A search among crystals of space group R3m that contain phosphorus for a given band gap

Which of 9 crystals of space group R3m that contain phosphorus has a band gap of 0.30 eV, within 0.05 eV? To find out, we calculate the band gap of one candidate after another with PBEsol in Elk. These calculations start from structures that had previously been relaxed with PBE. Known values of the mean atomic mass for the candidates are collected in this table.

\begin{tabular}{lr}
\hline
candidate & mean atomic mass (u) \\
\hline
GaInP2 & 61.6 \\
AlSbP2 & 52.7 \\
InBSbP & 69.6 \\
GaAlP2 & 39.7 \\
Al2AsP & 40.0 \\
In2AsP & 83.9 \\
AlInP2 & 50.9 \\
In2SbP & 95.6 \\
GaInSbP & 84.3 \\
\hline
\end{tabular}

In earlier results for crystals of space group R3m that contain phosphorus, crystals with a higher mean atomic mass were mostly found to have a smaller band gap. This is taken into account when selecting the next candidate. The first candidate is AlInP2, and its band gap comes out as 1.29 eV. Since the value is too high, the next candidate is In2AsP, with a higher mean atomic mass of 83.9 u. Its result is 0.00 eV. Following a straight line through the last two results, the target should lie near a mean atomic mass of 76.2 u. The closest remaining candidate, InBSbP at 69.6 u, gives 0.41 eV. The search ends here without a match. Based on the results so far and the rule that guided the search, the wanted crystal should have a mean atomic mass between 69.6 u and 83.9 u, but none of the untried candidates falls in that range. The closest result came from InBSbP, at 0.41 eV.